# The mean nearest-neighbour distance of PtSn2Se4S2 (single layer) as a function of biaxial strain in its plane

This section reports on a search for the biaxial strain in its plane at which PtSn2Se4S2 (single layer) attains a mean nearest-neighbour distance of 2.5305 Å, with a tolerance of 0.0010 Å. All runs use PBEsol in GPAW. Calculations can be carried out only at the following settings: 0, +0.8, +1.6 and +3.2 %.

The initial run was made at 0 % and produced 2.5247 Å.

It is established that stretching a crystal usually moves its atoms apart. Given that the value so far is too low, the next setting to examine is +0.8 %, and its result is 2.5311 Å. The search is therefore complete, having required two runs in total.